We wish to identify which of 10 crystals of space group I4/mmm that contain copper comes within 0.100 mJ/(K²·mol of atoms) of a Sommerfeld coefficient of 2.007 mJ/(K²·mol of atoms). Each candidate is calculated separately in w2dynamics with PBEsol+DMFT. These calculations start from crystal structures that had been relaxed with r2SCAN. The calculations assume a paramagnet at 600 K. The following table gives the quasiparticle mass enhancement for every candidate. These values were obtained in earlier calculations.

```
candidate,mass enhancement
La2CuO4,1.449
Ti3Cu4,1.330
Nb2Cu3,1.145
Al4CuMo,1.034
Ti2Cu3,1.374
InCuPd2,1.012
CuPd2,1.090
TiGa5Cu2,1.079
Zn2Ni5Cu,1.883
Cu8Ru,1.219
```

It helps to know a trend seen in earlier results for crystals of space group I4/mmm that contain copper: a larger quasiparticle mass enhancement usually comes with a larger Sommerfeld coefficient. We rely on this trend when picking candidates. For the first run we choose Al4CuMo, and obtain 0.374 mJ/(K²·mol of atoms). The result falls short of the target. Following the rule of thumb, we move to a larger quasiparticle mass enhancement and calculate Cu8Ru, whose quasiparticle mass enhancement is 1.219. The result is 1.943 mJ/(K²·mol of atoms). This is the crystal we were looking for, and the search ends here after two runs.